### A target maximum zone-centre phonon frequency without LO shift among crystals that contain arsenic

Which of these 13 crystals that contain arsenic reaches a maximum zone-centre phonon frequency without LO shift of 695 cm⁻¹? A miss of up to 10 cm⁻¹ is allowed. We compute the maximum zone-centre phonon frequency without LO shift of one candidate after another, using MACE-MPA-0 in MACE.

The mean atomic mass of each candidate is known in advance. Here it is.

\begin{tabular}{lr}
\hline
candidate & mean atomic mass (u) \\
\hline
TaBe2SbAs4 (Pmm2) & 77.6 \\
Fe3Rh3AsP2 (Pm) & 68.1 \\
In3SbAsP (Cm) & 95.4 \\
RbMg2AsSe (I-4m2) & 57.6 \\
Lu2BiAs (P4/nmm) & 158.5 \\
LaGeAs (I-4m2) & 95.5 \\
AlTlAsP (P3m1) & 84.3 \\
AlIn2As2P (Cm) & 72.9 \\
BaNaCeAsO6 (F-43m) & 47.1 \\
BaSrGa2As2 (Pm) & 85.7 \\
AlIn4Sb2As3 (R3m) & 95.5 \\
Ni2AsP (C2/m) & 55.8 \\
AlGa5BiAs5 (P3m1) & 79.9 \\
\hline
\end{tabular}

Among crystals that contain arsenic, a higher mean atomic mass mostly goes with a lower maximum zone-centre phonon frequency without LO shift. We use this to choose the next candidate. We begin with Ni2AsP. It gives 324 cm⁻¹. That is too low. So we pick a crystal with a lower mean atomic mass: BaNaCeAsO6, whose mean atomic mass is 47.1 u. It gives 694 cm⁻¹. That is the crystal we wanted. It took two runs.